We searched 12 crystals that contain aluminium for one with a band gap of 2.61 eV (within 0.10 eV). Candidates were calculated one after another with N12 in VASP. For each candidate, the mean atomic mass was known beforehand:

\begin{tabular}{lrr}
\hline
candidate & structure & mean atomic mass (u) \\
\hline
Sc3Al3Ga2Ni & P-62m & 46 \\
MgAl2AgAu2 & P-3m1 & 97 \\
AlGaInN3 & P3m1 & 42 \\
Al2AgAuS4 & I-4 & 61 \\
Sc3Al3Ga2Pt & P-62m & 61 \\
AlAgS2 & I-42d & 50 \\
Sc3Al3Ga2Ir & P-62m & 61 \\
AlAuS2 & I-42d & 72 \\
Al3As2P & Imm2 & 44 \\
AlN & NiAs type & 20 \\
AlCd2AgSe4 & I-42m & 84 \\
Al3InN4 & P-43m & 31 \\
\hline
\end{tabular}

We used a trend from earlier results for crystals that contain aluminium: those with a higher mean atomic mass mostly have a smaller band gap.

For Sc3Al3Ga2Pt, the first candidate, the result was 0.00 eV. Since the result was too low, we chose AlN, with a lower mean atomic mass (20 u). Its result was 5.02 eV. A linear estimate gave about 40 u for the mean atomic mass. The closest candidate left was AlGaInN3, with 42 u, and it came out at 1.04 eV. A straight line through the last two results put the target at a mean atomic mass of about 33 u. The nearest remaining candidate was Al3InN4 (31 u), which gave 2.67 eV. This crystal met 2.61 eV, which ended the search after four runs.